The aim here is to find the share of V replaced by Hf for which VSiGe (F222) has a volume per atom of 14.31 Å³, within 0.20 Å³, using PBEsol calculations in GPAW 26.7.0. Runs are limited to 0, 25, 50, 75 and 100 %, and no intermediate settings are available.

The initial calculation at 100 % yields 16.54 Å³. At the extreme setting used first, the value was too high. Settings on one side are therefore the only ones left, and 75 % was tried next. It gave 15.79 Å³. From the last two runs, a linear estimate puts the target at roughly 26 %. The run at 25 %, the nearest available setting, gives 14.26 Å³. This agrees with the target of 14.31 Å³ within the tolerance, and the search ends after three runs.